## Density of Si7Ge5 (P3m1) as a function of biaxial strain in the (10-10) plane

We search for the biaxial strain in the (10-10) plane that brings the density of Si7Ge5 (P3m1) to 3.58 g/cm³ ± 0.01 g/cm³, using PBE in GPAW 26.7.0. The accessible settings are limited to -1.5, -1, -0.5 and 0 %.

A first calculation at 0 % returns 3.55 g/cm³.

Because stretching a crystal usually lowers its density, a value that is too low points to -0.5 % as the next setting. That run gives 3.58 g/cm³. This meets the target within the tolerance, which ends the search.